SiO2 (P6_222): the minimum direct gap as a function of the biaxial strain in the (11-20) plane

This search looks for the biaxial strain in the (11-20) plane at which the minimum direct gap of SiO2 (P6_222) equals 5.57 eV, with a tolerance of 0.01 eV. The calculations are done with PBE+D3(BJ) in SIESTA. Only the settings -3, -1.5, 0 and +1.5 % can be computed.

The first run, at 0 %, gives 5.71 eV.

The value is above the target, but the direction of change is not yet known. At -1.5 %, a second run gives 5.80 eV.

A straight line through the last two runs reaches the target at about +2.3 %. The nearest available setting is +1.5 %, which gives 5.57 eV.

The search ends here, after three runs. The result is within the tolerance.

The following table summarises each run in turn, from first to last.

| strain (%) | minimum direct gap (eV) |
|---|---|
| 0 | 5.71 |
| -1.5 | 5.80 |
| 1.5 | 5.57 |